Which of the crystals that contain oxygen comes closest to the target band gap

Our aim was to identify, among 10 crystals that contain oxygen, a crystal with a band gap of 1.9 eV to within 0.2 eV. Each candidate's band gap was calculated in turn with PBE in Quantum ESPRESSO 7.5. Structural relaxation had already been carried out with PBEsol before these values were calculated. Below, each candidate appears with its mean atomic mass, which was available from the outset.

```
candidate   structure  mean atomic mass (u)
Y2Ti2O7         Fd-3m                 35.05
ZrZn2SiO6          R3                 34.61
HfSi2GeO8        Cmm2                 36.27
Y2Si2O7        P2_1/m                 31.45
KNbO3            P4mm                 36.00
HfO2         P4_2/mnm                 70.16
AlAgO2           R-3m                 41.71
La3Al2RuO9     P4/mmm                 47.72
MgSiO3            R-3                 20.08
TaVBi2O10        Amm2                 57.85
```

Within crystals that contain oxygen, earlier results show the mean atomic mass and the band gap moving in opposite directions for the most part, with a higher mean atomic mass mostly meaning a smaller band gap, and this informed the order of the search. The search opened with AlAgO2, which gave 1.0 eV. That was lower than wanted, so the search continued with KNbO3, which has a lower mean atomic mass at 36.00 u. Its result was 1.6 eV. Following a straight line through the previous two results, we looked for a mean atomic mass near 33.15 u. The best match left was ZrZn2SiO6, with 34.61 u, and it gave 3.6 eV. The result was too high. We therefore chose a candidate with a higher mean atomic mass, Y2Ti2O7 with 35.05 u, and obtained 2.9 eV. Taken together, the results so far and the rule that guided the search place the wanted crystal at a mean atomic mass between 35.05 u and 36.00 u, yet none of the untried candidates falls in that range, so the search ends here without a match. The closest result was that of KNbO3, at 1.6 eV.